The task: find, among 12 crystals of space group Pmmm that contain silicon, a crystal whose formation energy comes within 0.090 eV/atom of -0.592 eV/atom. SevenNet computes one candidate after the other with SevenNet-l3i5.

Each candidate's mean nearest-neighbour distance comes from earlier calculations and appears in the table below.

<table>
<tr><th>candidate</th><th>mean nearest-neighbour distance (Å)</th></tr>
<tr><td>TaW3Si8</td><td>2.63</td></tr>
<tr><td>ZrTi3Si4</td><td>2.66</td></tr>
<tr><td>Zr2SiGeO8</td><td>1.91</td></tr>
<tr><td>Co3Pd3Si2</td><td>2.50</td></tr>
<tr><td>Zr2HfSiO8</td><td>1.98</td></tr>
<tr><td>SiGePb2O8</td><td>1.91</td></tr>
<tr><td>Hf2SiSnO8</td><td>1.98</td></tr>
<tr><td>Cu3Pd3Si2</td><td>2.59</td></tr>
<tr><td>Ni3Pd3Si2</td><td>2.54</td></tr>
<tr><td>ZrSiGe2O8</td><td>1.90</td></tr>
<tr><td>HfSiGe2O8</td><td>1.89</td></tr>
<tr><td>Ti3NbSi4</td><td>2.61</td></tr>
</table>

Earlier results for crystals of space group Pmmm that contain silicon show that those with a larger mean nearest-neighbour distance mostly have a higher formation energy as well. This trend guides the choice of candidates.

First up is Hf2SiSnO8, yielding -2.667 eV/atom. To raise the value, we try ZrTi3Si4, with a mean nearest-neighbour distance of 2.66 Å, which is larger. It returns -0.534 eV/atom. With that, the search finds its crystal and ends.